This entry determines, by calculations with PBEsol in VASP 6.6.1, the biaxial strain in the (001) plane that brings the density of Mn3Pt (P-4m2) to 11.860 g/cm³ within 0.020 g/cm³. The settings open to calculation are restricted to -2.25, -1.5, -0.75 and 0 %.

A first run at -2.25 % gives 12.186 g/cm³. The value so far is too high. Since stretching a crystal usually lowers its density, the next setting is -0.75 %, which gives 11.970 g/cm³. From the last two runs, a linear estimate puts the target at about +0.01 %. At 0 %, the nearest setting to this, the result is 11.860 g/cm³. This falls within the tolerance of the target, so the search ends.